Among 11 crystals that contain tin, one with an elastic constant C44 of 28 GPa, within 2 GPa, was sought. Each candidate was calculated in turn with MACE-MPA-0 in MACE.

The table below lists the volume per atom of the candidates, taken from earlier calculations.

| candidate | volume per atom (Å³) |
|---|---|
| Ni3Cu3Sn2 (R-3m) | 13.6 |
| Cs2SiSnO4 (P-3m1) | 16.9 |
| Pt3SnTe8 (P-3m1) | 27.0 |
| Ge2Sn2Pb3C3 (P3m1) | 22.2 |
| SiSn3Pb2 (P3m1) | 35.0 |
| Sn4SeS7 (R3m) | 24.3 |
| Si6GeSn (P-42m) | 22.5 |
| In7Au4Sn (P-43m) | 25.1 |
| SiGe3Sn6 (R3m) | 30.1 |
| Si3SnC4 (P-43m) | 11.8 |
| Hf5SnN8 (R-3m) | 13.2 |

The choice of the next candidate was guided by earlier results for crystals that contain tin: in these, a larger volume per atom was mostly found together with a lower elastic constant C44.

1. The first candidate was SiSn3Pb2, with an elastic constant C44 of 9 GPa.
2. The value fell short of the target, so the search moved to a smaller volume per atom, taking SiGe3Sn6 (30.1 Å³). It gave 14 GPa.
3. A straight line through the last two results put the target at a volume per atom of about 16.4 Å³. Of the crystals left, Cs2SiSnO4 came nearest (16.9 Å³), and it gave 29 GPa.

This crystal met the target of 28 GPa and was therefore the one sought.